The maximum zone-centre phonon frequency without LO shift as a criterion for choosing among crystals that contain magnesium

We seek, among 11 crystals that contain magnesium, a crystal whose maximum zone-centre phonon frequency without LO shift is 423.2 cm⁻¹, to within 10.0 cm⁻¹. Candidates are calculated one after another with MACE-MPA-0 in MACE.

The bulk modulus of each candidate has been calculated before. The table that follows reports these results.

```
candidate	bulk modulus (GPa)
Mg2ZnCdO4 (R-3m)	146
MgNiF4 (Cmmm)	102
MgRh (CsCl type)	107
Mg2Co3Ni3C2 (Pmmm)	153
MgZn2CdO4 (Amm2)	96
MgPb2Se2S (Immm)	48
MgZn2CdS4 (P3m1)	60
Mg2TiGeS6 (R3)	62
MgSiAsP (I2_12_12_1)	76
Mg2Zn2CdSe5 (R3m)	48
MgZnW2O8 (P2)	131
```

Earlier work on crystals that contain magnesium shows a common tendency. Those with the higher bulk modulus mostly also have the higher maximum zone-centre phonon frequency without LO shift. The next candidate is chosen with this in mind. Starting with MgZn2CdS4, we obtain 345.6 cm⁻¹. The value lies below the target. A higher bulk modulus is called for, and MgSiAsP, at 76 GPa, gives 426.4 cm⁻¹. This lies within the tolerance. This crystal is the one that was sought.